**Finding the pressure that gives W2MoS9 (Cmmm) a chosen lattice parameter c**

The question here is at which pressure the lattice parameter c of W2MoS9 (Cmmm) reaches 4.6015 Å, within 0.0020 Å. We answer it with PBEsol calculations in GPAW 26.7.0. Keep in mind that runs are possible only at 0, 0.5, 1 and 2 GPa, and at no other setting.

A first run at 0 GPa gives 4.6361 Å.

Here the physics tells us where to go: pressure usually shortens the lattice parameters. Our value is too high, so we step to 0.5 GPa and get 4.6274 Å.

A straight line through the two most recent points crosses the target at about 1.99 GPa. Running at the nearest setting, 2 GPa, gives 4.6024 Å.

This is close enough to 4.6015 Å, and we can stop after three runs.